## Progress report: searching crystals of space group Pmm2 for a chosen volume per atom

Which of the 12 crystals of space group Pmm2 reaches a volume per atom of 19.844 Å³, within 0.800 Å³? We answer this by calculating candidates one at a time with PBE in VASP. Below is the mean atomic mass of each candidate, which is available before any of the new calculations.

| candidate | mean atomic mass (u) |
|---|---|
| TaGeSnC | 96.08 |
| GaCu6Bi | 82.50 |
| ZrHfTi3W3Si8 | 74.34 |
| HfSi5Ge2C4 | 42.68 |
| GaAg6Bi | 115.74 |
| CoAg3 | 95.64 |
| In4Sb3P | 106.94 |
| Ga2InAu3Sb2 | 136.09 |
| Ti2Nb3Mo3 | 82.79 |
| HgPbTeSe | 153.59 |
| Ta3VSi4 | 88.27 |
| Hf3TiN4 | 79.92 |

Among crystals of space group Pmm2, a higher mean atomic mass has mostly gone together with a larger volume per atom in earlier results. That trend helps decide which candidate to try next. The search begins with Hf3TiN4, with a volume per atom of 11.219 Å³. This falls short of the target. A candidate with a higher mean atomic mass is needed, and In4Sb3P, with a mean atomic mass of 106.94 u, gives 33.761 Å³. Drawing a straight line through the last two results, we expect the target at a mean atomic mass of roughly 90.26 u. Ta3VSi4, with 88.27 u, is the nearest remaining candidate and gives 15.407 Å³. From a linear estimate through the last two points, the target corresponds to a mean atomic mass near 92.78 u. The closest candidate left is CoAg3, at 95.64 u, which yields 16.223 Å³. The result is below the target, which points to a crystal with a higher mean atomic mass. Next is TaGeSnC (96.08 u), giving 20.037 Å³. This is within the tolerance, so this crystal is the one sought.